**Which share of In replaced by Ga gives LiLaIn6 (P4/mmm) the wanted mean nearest-neighbour distance**

The question for LiLaIn6 (P4/mmm) is which share of In replaced by Ga gives a mean nearest-neighbour distance of 3.1916 Å within 0.0200 Å. Runs with r2SCAN in the unnamed code settle it. Only the settings 0, 8.3, 50, 83.3 and 100 % can be computed, and the search is restricted to them.

The search begins at 83.3 %, which gives 2.9717 Å. The first value is too low, and one point gives no direction. The run at 100 % returns 2.8522 Å. A linear estimate from the last two runs puts the target near 52.6 %. We run at 50 %, the closest available setting, and obtain 3.0691 Å.

The straight line through the last two results meets the target at roughly 21.8 %. Running at the nearest setting, 8.3 %, gives 3.1362 Å. The last step went the right way but not far enough, so we continue to 0 %. It gives 3.1818 Å. The result is close enough to 3.1916 Å, and no further runs are needed.

All runs so far are collected below in the order they were carried out.

```
share replaced (%)  mean nearest-neighbour distance (Å)
83.3                                             2.9717
100                                              2.8522
50                                               3.0691
8.3                                              3.1362
0                                                3.1818
```